NbSb2 (C2/m): adjusting biaxial strain in the (010) plane to reach a prescribed mean nearest-neighbour distance

At what biaxial strain in the (010) plane does NbSb2 (C2/m) attain a mean nearest-neighbour distance of 2.84 Å, to within 0.01 Å? Calculations with PBE in VASP are used to answer this. Within this study, a crystal can be evaluated at -3.6, -2.4, -1.2 and 0 % only.

The first run, at 0 %, gives 2.88 Å. The result up to this point is too high. Given that stretching a crystal usually moves its atoms apart, the setting -1.2 % is examined next. It gives 2.86 Å.

Drawing a straight line through the two most recent points, one expects the target at roughly -2.4 %. The run at -2.4 %, the nearest available setting, gives 2.84 Å. This value satisfies the tolerance, and the search therefore ends.